# Screening crystals of three elements for a chosen density

Among 10 crystals of three elements, we seek one whose density is 2.50 g/cm³, to within 0.20 g/cm³. Each candidate is calculated in turn with PBEsol, using VASP 6.6.1. Each candidate's mean atomic mass is known already, and the table below lists it.

\begin{tabular}{lr}
\hline
candidate & mean atomic mass (u) \\
\hline
SmB3O6 (C2/c) & 27.9 \\
TeSeO4 (Ima2) & 45.1 \\
ZrTiO4 (I4\_1/a) & 33.8 \\
Al3BP4 (Amm2) & 27.0 \\
Ca3Mn2O7 (Cmc2\_1) & 28.5 \\
Pb3Se2S (I4/mmm) & 135.3 \\
Ga5InN6 (C2/m) & 45.6 \\
TiTaW2 (P4/mmm) & 149.1 \\
In2BiAs (P-4m2) & 128.4 \\
AlInP2 (P4/mmm) & 50.9 \\
\hline
\end{tabular}

Earlier results for crystals of three elements show that those with a higher mean atomic mass mostly have a higher density as well. This guides the choice of the next candidate.

For TiTaW2, the first candidate, the density is found to be 15.41 g/cm³.

The value lies above the target, which points to a crystal with a lower mean atomic mass. For Al3BP4, with 27.0 u, the result is 2.47 g/cm³.

This meets the requirement, and the search is complete after two runs.